The question is which of 12 crystals of space group R3 has a minimum direct gap of 4.087 eV. A tolerance of 0.100 eV is allowed. Each candidate is calculated one at a time with PBE in GPAW 26.7.0. A separate relaxation with PBEsol gave the crystal structures. The table below lists the known mean atomic mass of each candidate.

| candidate | mean atomic mass (u) |
|---|---|
| Cd2GeSnO6 | 51 |
| AlGa3S6 | 43 |
| Cu6Hg3As4S12 | 67 |
| Mg2TiGeO6 | 27 |
| GaInBi2O6 | 70 |
| MgZnGe2O6 | 33 |
| Li7NbO6 | 17 |
| Zn2GePbO6 | 51 |
| HfZn2GeO6 | 48 |
| NaLiBi2O6 | 54 |
| Mg2SiGeO6 | 25 |
| LuAl2GaO6 | 39 |

We limit the rule to crystals of space group R3. For these, earlier results show that a higher mean atomic mass mostly means a smaller minimum direct gap. The next candidate is chosen accordingly. We start with GaInBi2O6. The result is 1.682 eV. The value falls short of the target. We pick a lower mean atomic mass. AlGa3S6 has 43 u and yields 1.305 eV. The value for AlGa3S6 moved further from the target. The tendency with mean atomic mass does not hold here. The search proceeds. Since the result lies below the target, a crystal with a lower mean atomic mass is taken next: Li7NbO6, at 17 u, which gives 4.063 eV. That is the crystal we wanted. The search took three runs.